### Screening crystals that contain lead for a target minimum direct gap

This search covers 13 crystals that contain lead. The target is a minimum direct gap of 4.43 eV, within 0.10 eV. HSE06 calculations in the unnamed code are run for one candidate at a time.

The table below gives the formation energy of each candidate, taken from earlier calculations.

| candidate | formation energy (eV/atom) |
|---|---|
| Ti3Pb2O8 (C2/m) | -2.5698 |
| SnPb3Se4 (C2/m) | -0.5517 |
| SnPb6Te7 (R-3m) | -0.4406 |
| BaPb3O4 (I4mm) | -1.4089 |
| SiSnPb2O8 (Immm) | -1.3484 |
| CdPb5S6 (C2/m) | -0.5719 |
| Pb5SeS4 (C2/m) | -0.5747 |
| K2Ge2Pb2O7 (P-3) | -1.6249 |
| SnPb3O4 (I4mm) | -1.1051 |
| PbSeS (P4/mbm) | -0.3329 |
| SnPb6S7 (R-3m) | -0.5376 |
| SnPb6Se7 (R-3m) | -0.5763 |
| GePb3O4 (I4mm) | -1.0390 |

Within crystals that contain lead, the formation energies and minimum direct gaps from earlier results mostly move in opposite directions. A higher formation energy thus points to a smaller minimum direct gap. This guides which candidate is tried next.

The first candidate is SnPb3O4. Its minimum direct gap comes out as 2.63 eV. The target is higher than this result. A candidate with a lower formation energy is therefore chosen. K2Ge2Pb2O7, at -1.6249 eV/atom, gives 4.45 eV. This is the crystal that was looked for. No further candidates need to be checked.